## Which of the crystals that contain calcium has the wanted density

Here we search 11 crystals that contain calcium for a density of 7.60 g/cm³, allowing 0.10 g/cm³. The calculations use PBE in VASP and treat one candidate at a time.

The following table shows the mean atomic mass for all candidates, taken as known.

| candidate | structure | mean atomic mass (u) |
|---|---|---|
| Ca4Sb2O | I4/mmm | 59.98 |
| CaBiI | Fmmm | 125.32 |
| CaCd3C4O12 | P-1 | 30.87 |
| Ca2SnTeO6 | C2/m | 42.25 |
| Ba3CaP2O | P4/mmm | 75.72 |
| Ca2Cu3O5 | Immm | 35.08 |
| CaZn6CdS8 | P-42m | 50.08 |
| CaRh2 | cubic Laves | 81.97 |
| CaMgO2 | Ama2 | 24.10 |
| K5Ca2P3 | I4/mmm | 36.86 |
| Ca3Mg3N4 | P2/m | 24.92 |

The choice is guided by what earlier results show for crystals that contain calcium. Within this group, a higher mean atomic mass mostly comes with a higher density.

The first candidate is Ca2Cu3O5, and its density comes out as 4.99 g/cm³.

That lies below the target, so we look for a higher mean atomic mass. The choice is CaRh2, whose mean atomic mass is 81.97 u, and the result is 7.55 g/cm³.

The result lies within the tolerance, which makes this the crystal sought. No further candidates need to be checked.